The question is which biaxial strain in the (100) plane brings the volume per atom of InCu3Ag2Sn2 (Pm) to 17.764 Å³, within 0.030 Å³. Calculations with r2SCAN in VASP 6.6.1 answer it. Runs are possible only at -2, -1, 0, +1 and +2 %.

Run one is at 0 %. It gives 17.996 Å³.
So far the result is too high. Since stretching a crystal usually gives it more volume, the next setting is -2 %. It gave 17.751 Å³.
This is within the tolerance. The search ends.
Between the runs, the value 17.764 Å³ would fall at roughly -1.89 %.